The question was which of 10 crystals that contain oxygen comes to a minimum direct gap of 1.43 eV, within 0.20 eV. I calculated the minimum direct gap one candidate at a time with LDA in SIESTA. The table below lists the formation energy of each candidate, taken from earlier calculations.

```json
[
  {"candidate": "Li3TaNb2O9 (Cm)", "formation energy (eV/atom)": -2.92},
  {"candidate": "WO3 (ReO3 type)", "formation energy (eV/atom)": -2.52},
  {"candidate": "Li3PO4 (Pnma)", "formation energy (eV/atom)": -2.68},
  {"candidate": "CrBiO3 (R3c)", "formation energy (eV/atom)": -1.99},
  {"candidate": "ZrO2 (I4_1/amd)", "formation energy (eV/atom)": -3.85},
  {"candidate": "TaVO5 (Pm)", "formation energy (eV/atom)": -2.98},
  {"candidate": "NaNbO3 (Amm2)", "formation energy (eV/atom)": -2.89},
  {"candidate": "ScAl3O6 (R3)", "formation energy (eV/atom)": -3.68},
  {"candidate": "Mg5HgO6 (P-6m2)", "formation energy (eV/atom)": -2.65},
  {"candidate": "Ba3Zr2O7 (I4/mmm)", "formation energy (eV/atom)": -3.69}
]
```

The choice was guided by earlier results for crystals that contain oxygen, where those with a higher formation energy mostly have a smaller minimum direct gap.

For Li3PO4, the first one I calculated, the result was 6.02 eV. To bring the value down, the next candidate needed a higher formation energy, so I took WO3 (−2.52 eV/atom), which gave 1.55 eV. This is therefore the crystal the search was meant to find, reached after two runs.